### Searching films with (100) faces that contain silicon for a given work function

Among 16 films with (100) faces that contain silicon, we are looking for one with a work function of 4.00 eV, within 0.04 eV. We compute the work function for one crystal after another, using PBEsol in VASP. Here is the mean nearest-neighbour distance for each candidate, known from earlier calculations:

\begin{tabular}{lrrr}
\hline
candidate & crystal structure & film & mean nearest-neighbour distance (Å) \\
\hline
HfVNiSi2(100) & I-4m2 & 5.6 Å & 2.404 \\
Zr2TiWSi4(100) & – & 7 Å, W at the surface & 2.485 \\
ZrTiSi2Ge2(100) & C2 & 6.5 Å & 2.585 \\
CoNiSi(100) & Pnma & 9.8 Å & 2.277 \\
HfCo2Si2(100) & I4/mmm & 7.4 Å & 2.315 \\
Mn2NiSi(100) & I-4m2 & 3.6 Å & 2.344 \\
TiNbSi4(100) & Pmma & 3.6 Å & 2.449 \\
TiPdSi2(100) & Pmn2\_1 & 3.9 Å & 2.454 \\
NiPdSi2(100) & Pmn2\_1 & 10.2 Å & 2.297 \\
TiNbNi2Si4(100) & – & 8 Å, Nb at the surface & 2.381 \\
Hf2TiTaSi4(100) & – & 7 Å, Ta at the surface & 2.484 \\
Si2Ge2SnC(100) & Imm2 & 5.4 Å & 2.169 \\
TiWSi2Ge2(100) & C2 & 4.2 Å & 2.569 \\
Lu2Al2SiGe(100) & Imm2 & 7.9 Å & 2.587 \\
NaAlSi(100) & P4/nmm & 12.3 Å & 2.701 \\
Ti2Ga3Si3(100) & – & 8 Å, Si at the surface & 2.596 \\
\hline
\end{tabular}

To choose the next candidate, we lean on earlier results for films with (100) faces that contain silicon, which show that those with a larger mean nearest-neighbour distance mostly have a smaller work function.

We begin with Lu2Al2SiGe(100). The calculation gives 3.72 eV. As the result falls short of the target, Hf2TiTaSi4(100), with a smaller mean nearest-neighbour distance of 2.484 Å, is calculated next and gives 4.01 eV. This is the one, so we stop the search here.